This search looks for the biaxial strain in the (001) plane that brings the volume per atom of Ca2TiSiO6 (Fm-3m) to 10.6 Å³, to within 0.1 Å³, using PBEsol calculations in the unnamed code. Only the settings 0, +1.5, +3 and +4.5 % are supported for runs.

The initial run is made at 0 % and gives 10.1 Å³.

The current value is too low. Since stretching a crystal usually gives it more volume, the next run uses +3 %, which gives 10.6 Å³. This value is close enough to the target, and the search stops here.